This brief looks for the pressure at which Sr2HfSnO6 (P4/mmm) has a minimum direct gap of 3.01 eV, to within 0.02 eV. The calculations use PBE and are run with CP2K. For reference, the available settings are 0, 2, 4 and 6 GPa, and no others.

The search starts at 0 GPa, with a result of 2.59 eV.

Since the first run already used the outermost setting and fell short, only one side of the range is left to try. With 4 GPa, the value comes out at 2.87 eV.

The last two points define a straight line that meets the target at about 6.0 GPa. At 6 GPa, the closest available setting, the value is 3.00 eV.

The value is now close enough to 3.01 eV, and the search ends after three runs.